For ZrPI (P3m1), I look for the share of Zr replaced by Hf that brings the lattice parameter c to 6.2380 Å, with a tolerance of 0.0008 Å. Each run is a PBE+D3(BJ) calculation in VASP. The settings at which I am able to carry out runs are 0, 25, 50, 75 and 100 %.

My first run is at 0 %. The result is 6.2307 Å. The first run sat at one end of the available settings and fell short. That leaves me settings on one side only. The next is 50 %, and it gives 6.2382 Å. That meets the tolerance, and the search is complete. Between the runs, an interpolation places exactly 6.2380 Å at roughly 48.7 %.